For InAlSb2 (P-4m2), the pressure is varied until the lattice parameter a comes within 0.01 Å of 4.40 Å. All runs use LDA in VASP 6.6.1. The choice of setting is limited to 0, 2, 4 and 8 GPa.

The first calculation is done at 0 GPa. It gives 4.45 Å. So far the result is too high. Since pressure usually shortens the lattice parameters, the search moves to 2 GPa. The value there is 4.40 Å. The result meets the target within the tolerance. No further runs are needed.